Candidate search for a given band gap among crystals that contain silicon

Target: a band gap of 1.524 eV, within 0.200 eV, among 13 crystals that contain silicon. Candidates are calculated one at a time with SCAN in GPAW.

The mean nearest-neighbour distance of each candidate is known from earlier calculations:

```
candidate,mean nearest-neighbour distance (Å)
SiC (rock salt),2.02
Ba3Al3SiGe2 (R32),2.86
Si3GeO8 (C2),1.63
Hf2Si2SO7 (Cm),1.75
MoSi2 (I4/mmm),2.58
Si3Ge (Fmm2),2.36
SiPb2 (fluorite),3.04
SiSnC2 (P-4m2),1.98
GaSi (I-4m2),2.58
K2SiF6 (Fm-3m),1.96
MoSi2 (P6_222),2.55
SiGe (P-3m1),2.39
SiSn (P3m1),2.51
```

Earlier results for crystals that contain silicon show that those with a larger mean nearest-neighbour distance mostly have a smaller band gap. This guides the choice of candidates.

Si3Ge is calculated first: 0.334 eV. Below target. SiSnC2, whose mean nearest-neighbour distance is smaller at 1.98 Å, gives 1.394 eV. SiSnC2 meets the target of 1.524 eV with 1.394 eV, after two runs.